Among 10 crystals that contain copper, we want one whose longitudinal speed of sound is 3.5 km/s, within 0.1 km/s. The longitudinal speed of sound is calculated for each candidate in turn, with PET-OMAD-S+D3(BJ) in UPET. We already have the mean atomic mass for all candidates, as shown in the table.

```
candidate       structure  mean atomic mass (u)
InCuTe2             I-42d                108.39
InCuW2O8               P2                 56.17
ZnCu2SnSe2S2           P1                 66.66
Cu2BrCl             P-4m2                 60.61
CuBr          zinc blende                 71.72
CuCl          zinc blende                 49.50
Cu4Br3Cl            P-43m                 66.17
InCd2CuSe4          I-42m                 89.88
AlCuSi2N4             I-4                 25.34
In2Cu2SeS3             C2                 66.49
```

For crystals that contain copper, earlier results point to a trend: as the mean atomic mass goes up, the longitudinal speed of sound mostly goes down. So a higher mean atomic mass suggests a lower longitudinal speed of sound, and we pick accordingly. First up is Cu4Br3Cl, with a longitudinal speed of sound of 3.7 km/s. Above target, so on to ZnCu2SnSe2S2, where the mean atomic mass is higher (66.66 u). It gives 4.5 km/s. Against the rule of thumb, ZnCu2SnSe2S2 ends up further from the target. Mean atomic mass is only part of the picture, so the search goes on. Since the value is too high, we try CuBr, which has a higher mean atomic mass of 71.72 u. Result: 3.6 km/s. This crystal fits the requirement, which wraps up the search after three runs.